Matching a target minimum direct gap within a set of crystals that contain oxygen

Which of 8 crystals that contain oxygen has a minimum direct gap of 6.1 eV, within 0.1 eV? We calculate the minimum direct gap with WC in Quantum ESPRESSO, one candidate at a time. The atomic positions and cells were first relaxed with HSE06. For every candidate, we already know the mean atomic mass:

```
candidate           mean atomic mass (u)
LaAlAu2O4 (C2/m)                      78
HfTiZn2O6 (R3)                        45
In2O3 (R-3c)                          56
Al2O3 (R-3c)                          20
Ga2O3 (R-3c)                          37
SrSc2HfO6 (P4/mmm)                    45
ZrO2 (P2_1/c)                         41
BiFeO3 (R3c)                          63
```

Among crystals that contain oxygen, earlier results link mean atomic mass and minimum direct gap: those with a higher mean atomic mass mostly have a smaller minimum direct gap. This helps us pick.

The search begins with Ga2O3, which gives 3.0 eV. Since the result is too low, we choose a crystal with a lower mean atomic mass. This is Al2O3, at 20 u. Its result is 6.1 eV. That matches the target. The search stops here.